### Screening crystals of two elements by transverse speed of sound

This memo tracks a search through 12 crystals of two elements for a transverse speed of sound of 5.863 km/s, within 0.200 km/s. Each candidate is run separately with rVV10 in the unnamed code. The table gives the mean atomic mass of each candidate, which is known in advance.

```json
[
  {"candidate": "GeTe", "structure": "rock salt", "mean atomic mass (u)": 100.11},
  {"candidate": "Sc2Se3", "structure": "Pnma", "mean atomic mass (u)": 65.37},
  {"candidate": "TiN", "structure": "rock salt", "mean atomic mass (u)": 30.94},
  {"candidate": "BP", "structure": "zinc blende", "mean atomic mass (u)": 20.89},
  {"candidate": "GeSe", "structure": "rock salt", "mean atomic mass (u)": 75.80},
  {"candidate": "GeTe", "structure": "R3m", "mean atomic mass (u)": 100.11},
  {"candidate": "Te5Se", "structure": "C2", "mean atomic mass (u)": 119.50},
  {"candidate": "ZrTe2", "structure": "Pa-3", "mean atomic mass (u)": 115.47},
  {"candidate": "MoTe2", "structure": "Pa-3", "mean atomic mass (u)": 117.05},
  {"candidate": "GeS", "structure": "rock salt", "mean atomic mass (u)": 52.34},
  {"candidate": "MgAu", "structure": "CsCl type", "mean atomic mass (u)": 110.64},
  {"candidate": "VTe2", "structure": "Pa-3", "mean atomic mass (u)": 102.05}
]
```

The choice is guided by earlier results for crystals of two elements, where a higher mean atomic mass usually came with a lower transverse speed of sound.

The first candidate is MgAu, and its transverse speed of sound comes out at 1.709 km/s. Since the value is too low, we try TiN, which has a lower mean atomic mass of 30.94 u. Result: 5.848 km/s. The search ends here after two runs: TiN gives 5.848 km/s, within tolerance of the target of 5.863 km/s.